We look for the pressure at which LaScSi2O7 (C2) has a volume per atom of 12.73 Å³. A difference of 0.08 Å³ is allowed. The runs use PBE in GPAW. The choice is limited to 0, 4, 8, 12 and 16 GPa. A run at a setting in between is not possible.

Our first calculation is at 0 GPa. It yields 13.13 Å³.
The last run gives a value that is too high. The next setting follows from the fact that pressure lowers the volume per atom. It is 4 GPa, and it gives 12.74 Å³.
This meets the target. The search is over after two runs.